Target band gap among films that contain gallium

To identify which of 11 films that contain gallium has a band gap of 0.7 eV, within 0.1 eV, candidates are calculated singly with r2SCAN in the unnamed plane-wave code. Earlier calculations give the following values of mean nearest-neighbour distance for the candidates.

| candidate | crystal structure | film | mean nearest-neighbour distance (Å) |
|---|---|---|---|
| GaInS3(11-20) | R3c | 9.5 Å | 2.315 |
| Al2GaIn2As5(11-20) | R3m | 6.2 Å | 2.494 |
| GaInN2(11-20) | R-3m | 4.7 Å | 2.132 |
| GaIn2AsP2(010) | Cc | 18.5 Å | 2.439 |
| Ga2BiSb(11-20) | R3m | 4.5 Å | 2.643 |
| TaGaO4(001) | P2/c | 9.9 Å | 1.891 |
| Ga3Sb2P(010) | Imm2 | 12.5 Å | 2.458 |
| Ti2GaPt2Sb(110) | I-42d | 8.6 Å | 2.537 |
| Ga2PN(11-20) | P3m1 | 7.0 Å | 1.996 |
| Ga2BSbAs2(11-20) | P3m1 | 3.9 Å | 2.232 |
| CaGa2(10-10) | P6_3/mmc | 15.3 Å | 2.788 |

Earlier results for films that contain gallium show that a larger mean nearest-neighbour distance mostly comes with a smaller band gap. This trend guides the choice of candidates. The first candidate is Ga2PN(11-20), with a calculated band gap of 1.4 eV. Too high. Moving to a larger mean nearest-neighbour distance, the next candidate is Ga2BSbAs2(11-20) (2.232 Å), with a result of 1.6 eV. The result of Ga2BSbAs2(11-20) did not follow the working rule and moved away from the target. Other factors besides the mean nearest-neighbour distance are involved, and further candidates are calculated. With the result too high, the search turns to a larger mean nearest-neighbour distance. Al2GaIn2As5(11-20), with 2.494 Å, gives 0.7 eV. This crystal therefore meets the criterion, and the search stops after three runs.